Using UPET with PET-OMat-S, we calculate the longitudinal speed of sound of 12 crystals of space group Pm, one at a time, looking for a value of 4.34 km/s within 0.10 km/s.

The table below lists the volume per atom of every candidate, taken from earlier calculations.

```
candidate	volume per atom (Å³)
ZrNi2IrSi4	14.3
Pd3Pt2IrGe3	15.6
Co3PdGe4	14.1
ScNbNi2	15.4
HfSn2N4	16.6
TiV3Co4Si4	12.3
Mg3Zn2Cd3Se8	27.1
Ga2In2As3N	22.9
CoPt3Si2Ge2	15.1
CoPdSiGe	14.0
Bi3Sb	35.6
B4Sb2AsP	15.4
```

Previous work on crystals of space group Pm shows that a larger volume per atom mostly comes with a lower longitudinal speed of sound, which gives us a sensible order in which to try the candidates.

Our first candidate, Co3PdGe4, gives 5.12 km/s. The result is above the target, so we move to a crystal with a larger volume per atom. We choose HfSn2N4 (16.6 Å³), which gives 4.61 km/s. This is too high, so the next candidate should have a larger volume per atom: Ga2In2As3N, with 22.9 Å³. It gives 4.32 km/s. That is within the tolerance, so the search ends here after three runs.